### Matching a wanted volume per atom within crystals that contain yttrium

I searched 14 crystals that contain yttrium for a volume per atom of 29.9 Å³, allowing 0.7 Å³ either way, calculating one candidate at a time with PBE in CP2K. The table below gives the known mean atomic mass of every candidate.

| candidate | mean atomic mass (u) |
|---|---|
| YNbGe2O8 (I-4) | 38 |
| YAlSe3 (R3c) | 71 |
| Y2Te2S (P-6m2) | 93 |
| YTe (rock salt) | 108 |
| YTe (WC type) | 108 |
| YSe (rock salt) | 84 |
| YSc4AlIn2N8 (Pm) | 40 |
| YScAl2N4 (Pmm2) | 30 |
| YSc2N3 (P-3m1) | 37 |
| YAuO2 (P3m1) | 79 |
| YGeSbS4 (I-4m2) | 59 |
| Y3Si6N11 (P4bm) | 29 |
| YZr3 (Cu3Au type) | 91 |
| YSc2Ga3N6 (C2/m) | 39 |

Among crystals that contain yttrium, the earlier calculations mostly pair a higher mean atomic mass with a larger volume per atom. I applied this rule only to crystals that contain yttrium when choosing the next candidate.

The first candidate was YSc4AlIn2N8. Its volume per atom came out as 12.0 Å³. Too low. I picked YTe (rock salt) next, with a higher mean atomic mass of 108 u, and obtained 29.4 Å³. Since this result is within the tolerance, I stopped here. This is the crystal the search was for.